The aim here is to find the share of Ta replaced by Mo at which the density of TaC (rock salt) reaches 9.5 g/cm³, to within 0.3 g/cm³. This was done with calculations using r2SCAN in VASP 6.6.1. For this part of the report, the only settings that could be modelled were 0, 25, 50, 75 and 100 %.

I started at 25 %, which gives 13.0 g/cm³.

The value is above the target, but with only one result the direction is unclear, so I tried 0 % next, which gives 14.4 g/cm³.

Since the last step went the wrong way, a run was made on the other side at 75 %, giving 10.1 g/cm³.

The last step went the right way but not far enough, so the next run was further on, at 100 %. It gives 8.6 g/cm³.

None of the available settings met the tolerance. The target, 9.5 g/cm³, lies between the results for 75 % and 100 %, two neighbouring settings, and 75 % comes closest with 10.1 g/cm³. Drawing a straight line between the two results gives an estimate of about 85 % for the target.